The volume per atom is to be calculated with PBE in the unnamed plane-wave code, one crystal at a time, until one of 11 crystals with the rock-salt structure is found with a value of 23.71 Å³, within 0.60 Å³. The mean atomic mass of each candidate is already known and is listed below.

<table>
<tr><th>candidate</th><th>mean atomic mass (u)</th></tr>
<tr><td>LaS</td><td>85.48</td></tr>
<tr><td>SiN</td><td>21.05</td></tr>
<tr><td>YN</td><td>51.46</td></tr>
<tr><td>BaB</td><td>74.07</td></tr>
<tr><td>TaPb</td><td>194.07</td></tr>
<tr><td>FeGe</td><td>64.24</td></tr>
<tr><td>AlC</td><td>19.50</td></tr>
<tr><td>BBi</td><td>109.89</td></tr>
<tr><td>TiC</td><td>29.94</td></tr>
<tr><td>MgGe</td><td>48.47</td></tr>
<tr><td>TlB</td><td>107.59</td></tr>
</table>

For crystals with the rock-salt structure, earlier results suggest that the mean atomic mass and the volume per atom mostly rise together. Candidates with a higher mean atomic mass are therefore expected to have a larger volume per atom.

Candidate 1 is TlB, giving 17.41 Å³. The result lies below the target, which points to a higher mean atomic mass. The next candidate is TaPb, with 194.07 u, and it gives 23.99 Å³. With this the search is complete. This crystal meets the target of 23.71 Å³ within the tolerance.